The question is which biaxial strain in the (0001) plane brings the mean nearest-neighbour distance of KScO2 (R-3m) to 2.301 Å, within 0.002 Å. It is answered by PBE calculations carried out with VASP. Runs are available at -1.6, -0.8, 0, +0.8 and +1.6 % and at no intermediate or further settings.

Starting at 0 %, the calculated value is 2.311 Å. Because stretching a crystal usually moves its atoms apart, a value that is too high indicates which side to search. The next setting was −1.6 %, and the result was 2.293 Å. A straight line through the last two runs reaches the target at about −0.89 %. The nearest available setting is −0.8 %, which gives 2.302 Å. This is sufficiently close to the target of 2.301 Å, so the search ends after three runs.

The table below lists all runs described above in the order in which they were carried out.

```
strain (%)  mean nearest-neighbour distance (Å)
0                                         2.311
−1.6                                      2.293
−0.8                                      2.302
```